We ask at which biaxial strain in the (10-10) plane the density of CoCu (WC type) reaches 8.689 g/cm³, within 0.010 g/cm³, and answer with MEAM calculations in LAMMPS. Runs are available at 0, +0.75, +1.5 and +2.25 % and at no other setting, so the answer must be one of these.

We begin at 0 %, which gives 8.757 g/cm³. The last value is too high, and stretching a crystal usually lowers its density. So we step to +1.5 %, where the calculation returns 8.627 g/cm³. We fit a straight line to the last two runs and read off about +0.78 %. The run at +0.75 %, nearest to that, gives 8.692 g/cm³. This result meets the target within the tolerance, and the search ends.

For reference, the table sets out all the runs so far, from first to last.

| strain (%) | density (g/cm³) |
|---|---|
| 0 | 8.757 |
| 1.5 | 8.627 |
| 0.75 | 8.692 |